# Choice of biaxial strain in the (0001) plane for a target minimum direct gap in ZrSe2 (CdI2 type)

The biaxial strain in the (0001) plane at which the minimum direct gap of ZrSe2 (CdI2 type) equals 1.491 eV, to within 0.010 eV, is found by calculations in VASP 6.6.1 with HSE06. The crystal structures had been relaxed with PBE+D3(BJ) beforehand. Only the following settings are available for calculation: 0, +1, +2 and +3 %.

At 0 %, the first run yields 1.677 eV. The first run lies at a limit of the range, and its result is too high. Only one direction is left. The run at +2 % gives 1.547 eV. A straight line through the last two runs reaches the target at about +2.9 %. The nearest available setting is +3 %, which gives 1.484 eV. The deviation from the target 1.491 eV is within the tolerance. The search ends here.

The runs described above are listed below in the order in which they were made.

| strain (%) | minimum direct gap (eV) |
|---|---|
| 0 | 1.677 |
| 2 | 1.547 |
| 3 | 1.484 |